Which of 8 crystals that contain zinc reaches a minimum direct gap of 1.5 eV, to within 0.1 eV? Candidates are calculated in turn with PBEsol+D3(BJ) in GPAW.

Earlier calculations give the mean nearest-neighbour distance of each candidate, listed in the table below.

| candidate | structure | mean nearest-neighbour distance (Å) |
|---|---|---|
| Zn2SeS | P3m1 | 2.3334 |
| Zn3BeSe4 | P3m1 | 2.3362 |
| ZnCdSeS | Pmm2 | 2.3932 |
| ZnSe | P4_2/mnm | 2.3923 |
| Zn3BeTe4 | P3m1 | 2.5206 |
| Zn3BeS4 | P3m1 | 2.2177 |
| Zn4TeSe3 | P-43m | 2.4452 |
| ZnCdTe2 | P-4m2 | 2.6448 |

Among crystals that contain zinc, a larger mean nearest-neighbour distance mostly goes with a smaller minimum direct gap, according to earlier results. The search uses this trend to pick the next candidate. First, ZnCdSeS is calculated, giving a minimum direct gap of 1.0 eV. A value that is too low calls for a smaller mean nearest-neighbour distance, so Zn2SeS, whose mean nearest-neighbour distance is 2.3334 Å, is calculated next, giving 1.5 eV. With this result the crystal sought is found, and no further candidates are examined.